The question for this part of the work was which of 13 crystals of space group R3 reaches a minimum direct gap of 1.112 eV, within 0.200 eV. We answered it with r2SCAN calculations in VASP, one candidate after another. The table below lists the mean nearest-neighbour distance of the candidates, taken from calculations carried out earlier.

| candidate | mean nearest-neighbour distance (Å) |
|---|---|
| La2ScInO6 | 2.159 |
| BaScNbPbO6 | 2.143 |
| Li2ZrTeO6 | 1.947 |
| AlGa3O6 | 1.905 |
| GaIn3O6 | 2.049 |
| Si13Sn | 2.365 |
| Li7TaO6 | 1.911 |
| Ag6SbPS6 | 2.355 |
| MgHfCdGeO6 | 1.966 |
| InSnPS6 | 2.324 |
| Ga3PN2 | 2.029 |
| Si13Ge | 2.356 |
| KNaNb2O6 | 2.041 |

For crystals of space group R3, previous results indicate that the minimum direct gap tends to be smaller where the mean nearest-neighbour distance is larger, and the choice of the next candidate followed this trend. A first calculation, for MgHfCdGeO6, yielded a minimum direct gap of 3.711 eV. With the value above the target, we moved to InSnPS6, whose mean nearest-neighbour distance of 2.324 Å is larger, and found 1.152 eV. That matches the target of 1.112 eV, and the search was complete.